Calculations with PBEsol in VASP were used to find the pressure at which Au4NCl (I-4m2) has a volume per atom of 16.722 Å³, within 0.090 Å³. Runs can be performed at 0, 4, 8 and 16 GPa, and at no other setting.

The first run, at 0 GPa, gave 17.841 Å³. So far the result is too high. It is known that pressure lowers the volume per atom. The search therefore moves to 4 GPa. There the value is 17.253 Å³. The last two runs define a straight line that meets the target at roughly 7.6 GPa. The nearest setting we could use was 8 GPa, and it gave 16.767 Å³. This lies within the tolerance of the target value. No further runs are needed.

A complete record of the runs, in the order in which they were made, is given in the table below.

| pressure (GPa) | volume per atom (Å³) |
|---|---|
| 0 | 17.841 |
| 4 | 17.253 |
| 8 | 16.767 |